The question here concerns InNi2Sb (Pmn2_1): what strain along [001] under uniaxial stress brings its density to 9.504 g/cm³, give or take 0.005 g/cm³? Calculations with LDA, carried out in VASP 6.6.1, provide the answer. The settings available for the runs are limited to -4.5, -3, -1.5 and 0 %.

The search opens with a run at 0 %, and the result is 9.395 g/cm³. The result up to this point is too low. It is known that stretching a crystal usually lowers its density, so the setting has to be shifted accordingly, and with -3 % the calculation gives 9.475 g/cm³.

A straight line through the last two runs reaches the target at about -4.1 %. The nearest available setting is -4.5 %, and there the result is 9.502 g/cm³. After three runs, the setting -4.5 % gives 9.502 g/cm³, which satisfies the target of 9.504 g/cm³.